## Finding the strain along [0001] under uniaxial stress that gives In7As2P5 (R3m) a chosen density

We want to know at which strain along [0001] under uniaxial stress the density of In7As2P5 (R3m) reaches 4.901 g/cm³, within 0.005 g/cm³. We answer this with GFN1-xTB calculations in tblite. Runs are available at -2.4, -1.2, 0, +1.2 and +2.4 % and at no other settings.

At +1.2 %, the starting point, the calculation yields 4.852 g/cm³. The value obtained so far is too low. Since stretching a crystal usually lowers its density, the next run uses −1.2 %, which gives 4.899 g/cm³. This is within the tolerance, so the search is complete.